At which pressure does the volume per atom of ZrSi3Ge2C2 (R3m) come to 13.36 Å³, within 0.08 Å³? This question is addressed by PBEsol calculations performed with Quantum ESPRESSO. Runs are available exclusively at 0, 4, 8, 12 and 16 GPa, and no intermediate settings were examined.

Starting at 12 GPa, we obtain 13.65 Å³.

The present value is too high. Because pressure lowers the volume per atom, the appropriate next setting is 16 GPa, and this yields 13.35 Å³. The target is reproduced within the tolerance, and the search terminates at this point.